# TaNb4N5 (Cm): lattice parameter c as controlled by share of N replaced by O

Using PBEsol in VASP, the share of N replaced by O was adjusted from run to run to bring the lattice parameter c of TaNb4N5 (Cm) to 9.981 Å, within 0.002 Å. The available settings are limited to 0, 6.67, 10 and 20 %.

Starting at 10 %, the value obtained is 9.986 Å. The value is above the target. With only one point the direction is unclear, so 20 % is tried next, giving 10.017 Å. The result moved further from the target. A run on the opposite side, at 6.67 %, gives 9.981 Å. The value is accepted, being within the tolerance, and the search ends.